# The search for a given density of states near the Fermi level among crystals that contain nickel

The question considered here is which of 11 crystals that contain nickel reaches a density of states near the Fermi level of 1.142 states/eV per atom to within 0.050 states/eV per atom. Calculations in FLEUR MaX-R8.1 with PBEsol address it, candidate by candidate. The following table lists the known mean atomic mass of each candidate.

| candidate | structure | mean atomic mass (u) |
|---|---|---|
| Fe2NiPd | P4/mmm | 69 |
| CoNiPd | I4mm | 75 |
| HfNiSi2Ge2 | C2 | 73 |
| CoNiPt2 | R-3m | 127 |
| NiPtIr6 | P-6m2 | 176 |
| Ga3Ni2 | P-3m1 | 65 |
| Ni4PtSi5 | P4/mmm | 57 |
| MnNi3Pt4 | P4mm | 126 |
| Ni2SiGe | Pmm2 | 55 |
| NiPdPtRu | Pmmm | 115 |
| In2CoNi2 | P3m1 | 81 |

In selecting candidates, use is made of the observation, based on earlier results for crystals that contain nickel, that a higher mean atomic mass is mostly associated with a higher density of states near the Fermi level.

The search begins with NiPtIr6, for which the calculation gives 1.698 states/eV per atom. The result is above the target, which points to a crystal with a lower mean atomic mass. For CoNiPt2, with a mean atomic mass of 127 u, the value obtained is 1.125 states/eV per atom. This crystal is therefore the one that was sought, and the search ends after two runs.